The aim was to identify, among 12 crystals that contain silicon, a crystal whose minimum direct gap equals 5.10 eV to within 0.20 eV. Calculations at the RPBE level were run with SIESTA for one candidate at a time. Structural relaxation had been performed with PBEsol before the calculations reported here.

The following table lists the candidates together with their known mean atomic mass.

| candidate | structure | mean atomic mass (u) |
|---|---|---|
| Hf3Si2GeN8 | Pm | 55.45 |
| Zr2HfSiO8 | Pmmm | 43.08 |
| Si3CO8 | P3m1 | 18.69 |
| Al2SiO5 | P-1 | 20.26 |
| ZrSiC2 | P3m1 | 35.83 |
| Li4ZrTiSi2O10 | P4mm | 21.28 |
| TiSiC2 | P3m1 | 24.99 |
| HfCdSi2O7 | C2 | 41.73 |
| Si3N4 | P6_3/m | 20.04 |
| HfSi3O8 | P3 | 32.56 |
| HfSi3O8 | P3m1 | 32.56 |
| Si11Sn | Cm | 35.64 |

For crystals that contain silicon, it was found earlier that the minimum direct gap is mostly smaller where the mean atomic mass is higher. This trend is used in selecting candidates.

A first calculation for ZrSiC2 gave 0.78 eV. A result below the target was obtained, so Si3CO8 was selected, having a lower mean atomic mass of 18.69 u. The calculation gave 5.07 eV. The target of 5.10 eV is thus met within the tolerance, and the search is concluded after two runs.